### Sifting through crystals of space group P6/mmm in pursuit of a given density of states near the Fermi level

Here the search runs over 9 crystals of space group P6/mmm: the aim is a density of states near the Fermi level of 0.35 states/eV per atom, within 0.02 states/eV per atom, and each candidate is calculated on its own with PBE in CP2K. Each structure had first been relaxed with PBEsol, a separate method from that used for the calculations themselves.

For every candidate, the mean atomic mass is known in advance:

| candidate | mean atomic mass (u) |
|---|---|
| Mg2WB6 | 33 |
| LaNi5 | 72 |
| LaZn5 | 78 |
| TaW2B6 | 68 |
| NbB2 | 38 |
| MoB2 | 39 |
| LaPt5 | 186 |
| LaPd5 | 112 |
| LiC6 | 11 |

The choice is guided by what earlier results show for crystals of space group P6/mmm: those with a higher mean atomic mass mostly also have a higher density of states near the Fermi level.

We start with LiC6, which gives 0.16 states/eV per atom. Too low, so we turn to a higher mean atomic mass, choosing MoB2 (39 u), which gives 0.49 states/eV per atom. A linear estimate from the two latest results places the target at about 27 u in mean atomic mass. Mg2WB6, at 33 u, is the closest remaining candidate, giving 0.25 states/eV per atom. To bring the value up, the next choice has a higher mean atomic mass: NbB2, at 38 u, giving 0.34 states/eV per atom. With that result, the search has found its crystal, after four runs.